Calculations with PBEsol in VASP locate the biaxial strain in the (11-20) plane that brings the volume per atom of GaAlN2 (R-3m) to 9.06 Å³, within 0.03 Å³. The runs are restricted to -1, 0, +1 and +2 %.

The search starts at 0 %, with 8.85 Å³. It is known that stretching a crystal usually gives it more volume. As the value obtained so far is too low, +1 % is chosen next and yields 9.00 Å³. Continuing in the same direction to +2 % gives 9.15 Å³. The target of 9.06 Å³ falls between the results of the neighbouring settings +1 % and +2 %, and the search ends without a setting that meets it. Linear interpolation suggests about +1.4 %. Of the two, +1 % is closer, with 9.00 Å³.

The table below gives every run in sequence.

| strain (%) | volume per atom (Å³) |
|---|---|
| 0 | 8.85 |
| 1 | 9.00 |
| 2 | 9.15 |